### Matching a target band gap of SiO2 (Pccn) through adjustment of the biaxial strain in the (100) plane

The question considered here is which biaxial strain in the (100) plane brings the band gap of SiO2 (Pccn) to 6.226 eV, to within 0.020 eV. It is answered by calculations in VASP 6.6.1 with r2SCAN. Runs were possible at 0, +1, +2 and +3 % only, and the discussion below is confined to these settings.

A first run is made at +1 %, yielding 6.279 eV.
Because the value is too high and one run does not show which way to move, a second setting, +2 %, is tried. The result there is 6.191 eV.
No available setting reproduces the target of 6.226 eV within the tolerance. The target lies between the results for the neighbouring settings +1 % and +2 %, yet neither is sufficiently close. The nearer of the two is +2 %, with 6.191 eV, and a linear interpolation between the two results reaches the target at approximately +1.6 %.